Out of 11 crystals of three elements, which one has a band gap of 2.49 eV, to within 0.10 eV? I calculated the candidates one by one with HSE06@PBE in GPAW. For the structures themselves, a relaxation with PBEsol was done first, and these calculations start from it. Each candidate's mean atomic mass is known beforehand and shown below.

| candidate | structure | mean atomic mass (u) |
|---|---|---|
| RbAuBr4 | P2_1/c | 100.34 |
| YNbO4 | P-4m2 | 40.97 |
| SrHfO3 | Pnma | 62.82 |
| Na3TaS4 | P-43m | 47.27 |
| BeCd2S3 | P3m1 | 55.00 |
| BaPI | Cc | 98.40 |
| Li4SeS | R-3m | 23.13 |
| K2Sn2O3 | I2_13 | 51.94 |
| Al4Sb3P | P-4m2 | 63.02 |
| Li3SbS3 | R3c | 34.11 |
| Ag2SeBr6 | Fm-3m | 86.02 |

In crystals of three elements, the mean atomic mass and band gap have tended to move in opposite directions in earlier results: a higher mean atomic mass mostly means a smaller band gap. That guides the search.

I started with Na3TaS4, whose band gap comes out as 4.45 eV. Since the result is too high, I moved to a crystal with a higher mean atomic mass, namely Al4Sb3P (63.02 u), which gives 1.40 eV. Fitting a straight line to the last two results suggests a mean atomic mass of about 57.39 u. Among the remaining candidates, BeCd2S3 (55.00 u) is nearest, and it gives 2.56 eV. That is within tolerance, so this crystal is the answer to the search.